## Searching crystals of space group Cmmm for a wanted net spin moment per atom

Among 12 crystals of space group Cmmm, we look for one that reaches a net spin moment per atom of 0.40 μB, within 0.03 μB, calculating each candidate with PBE in SIESTA.

Earlier calculations provide the following values of the mean nearest-neighbour distance for the candidates.

```
candidate  mean nearest-neighbour distance (Å)
NbV3O8                                  1.9542
Ni3Ag                                   2.6122
TaV3O8                                  1.9554
TiVO4                                   1.9382
MnMo                                    2.5905
MgNiF4                                  2.0171
CoNiPt2                                 2.6567
VSO                                     2.0747
LiFeF4                                  1.9629
Ba2FeSnO6                               2.1489
TiTa2NbO8                               2.0300
Co2NiRu                                 2.5416
```

The choice follows a trend from earlier results for crystals of space group Cmmm: those with a larger mean nearest-neighbour distance mostly have a larger net spin moment per atom. For MgNiF4, the first candidate, the calculated net spin moment per atom is 0.33 μB. The result lies below the target. We therefore turn to VSO, whose mean nearest-neighbour distance of 2.0747 Å is larger, and obtain 0.32 μB. Here the rule of thumb fails: VSO moves away from the target, which shows that the mean nearest-neighbour distance is only part of the picture. A larger mean nearest-neighbour distance should raise the value, so we try Ba2FeSnO6 (2.1489 Å) and find 0.39 μB. This value meets the target of 0.40 μB, so the search has found its crystal.